## The formation energy across crystals that contain tungsten and the crystal closest to a target

Which of these 17 crystals that contain tungsten has a formation energy of -0.883 eV/atom, within 0.080 eV/atom? We calculate the formation energy one candidate at a time with r2SCAN+rVV10 in VASP 6.6.1.

For each candidate, the mean nearest-neighbour distance is already known from earlier calculations, as listed here.

```json
[
  {"candidate": "W4Te7Se (P3m1)", "mean nearest-neighbour distance (Å)": 2.697},
  {"candidate": "TaWSn2S8 (Pmm2)", "mean nearest-neighbour distance (Å)": 2.471},
  {"candidate": "WMoTe2S2 (P3m1)", "mean nearest-neighbour distance (Å)": 2.522},
  {"candidate": "HfWSe4 (P3m1)", "mean nearest-neighbour distance (Å)": 2.604},
  {"candidate": "WSnSe4 (P3m1)", "mean nearest-neighbour distance (Å)": 2.623},
  {"candidate": "WSeS (Pm)", "mean nearest-neighbour distance (Å)": 2.449},
  {"candidate": "WTeSe (P-3m1)", "mean nearest-neighbour distance (Å)": 2.605},
  {"candidate": "WO3 (P4/ncc)", "mean nearest-neighbour distance (Å)": 1.822},
  {"candidate": "W2SeS3 (P3m1)", "mean nearest-neighbour distance (Å)": 2.427},
  {"candidate": "Re3WTe7S (Pm)", "mean nearest-neighbour distance (Å)": 2.635},
  {"candidate": "WMo3O12 (Amm2)", "mean nearest-neighbour distance (Å)": 1.797},
  {"candidate": "NbW3Te8 (Pmm2)", "mean nearest-neighbour distance (Å)": 2.734},
  {"candidate": "Ir3W (P6_3/mmc)", "mean nearest-neighbour distance (Å)": 2.710},
  {"candidate": "TiW2 (I4/mmm)", "mean nearest-neighbour distance (Å)": 2.711},
  {"candidate": "WSnO5 (I4mm)", "mean nearest-neighbour distance (Å)": 1.858},
  {"candidate": "ReWTe4 (P-3m1)", "mean nearest-neighbour distance (Å)": 2.713},
  {"candidate": "ReWTe3S (P3m1)", "mean nearest-neighbour distance (Å)": 2.612}
]
```

For crystals that contain tungsten, earlier results point to a pattern: when the mean nearest-neighbour distance is larger, the formation energy is mostly higher as well. We choose candidates with that in mind.

For WSnSe4, the first candidate, the formation energy is -0.282 eV/atom. Too high. We move to a smaller mean nearest-neighbour distance and take W2SeS3, with 2.427 Å, which gives -0.871 eV/atom. That is close enough to -0.883 eV/atom. This crystal is the answer, and the search took two runs.